Among 11 crystals that contain lutetium, I looked for one with a band gap of 2.61 eV, within 0.10 eV, calculating the band gap with r2SCAN in VASP for one candidate at a time. All structures had first been relaxed with PBE, and the calculations were made on those. The table below lists the mean atomic mass of each candidate, which was known beforehand:

| candidate | structure | mean atomic mass (u) |
|---|---|---|
| LuGaAg2O4 | C2/m | 66 |
| LuGaSn | Imma | 121 |
| Lu6CdAu | Pm-3 | 170 |
| LuYAl2O6 | P4/mmm | 41 |
| LuAl2FeO6 | R32 | 38 |
| LuYAl2O6 | I-42m | 41 |
| LuScTa2Se8 | Cm | 101 |
| LaLuAl2O6 | P4/mmm | 46 |
| LuYSc2O6 | P4/mmm | 45 |
| NaLuVO4 | I4mm | 45 |
| Lu2GaInO6 | P-6m2 | 63 |

Among crystals that contain lutetium, a higher mean atomic mass has mostly gone together with a smaller band gap in earlier results, and this guided the search.

The search began with LuYSc2O6, which gave 2.96 eV. To bring the value down, the next crystal needed a higher mean atomic mass. I took LaLuAl2O6, with 46 u, and the result was 3.70 eV. This went against the rule of thumb: with LaLuAl2O6, the value moved further from the target. Evidently the mean atomic mass is not the only factor, and I continued. As the value was too high, I moved to LuGaAg2O4, whose mean atomic mass of 66 u is higher. It gave 1.41 eV. A linear estimate from the last two results gives a mean atomic mass of about 56 u. The closest remaining candidate is Lu2GaInO6, with 63 u, which gave 2.66 eV. The target is met by Lu2GaInO6, at 2.66 eV, after four runs in all.